Runs with PBEsol in VASP determine at which biaxial strain in the (010) plane the volume per atom of Al3Pd5 (Pbam) equals 14.51 Å³, within 0.04 Å³. The search is limited to the settings -3, -1.5, 0, +1.5 and +3 %.

We start at 0 % and obtain 14.11 Å³.

The value so far is too low. Since stretching a crystal usually gives it more volume, the search moves to +1.5 %, which gives 14.33 Å³.

A straight line through the two latest results meets the target near +2.7 %, so the next run uses +3 % and returns 14.53 Å³.

That is within the tolerance, which ends the search after three runs.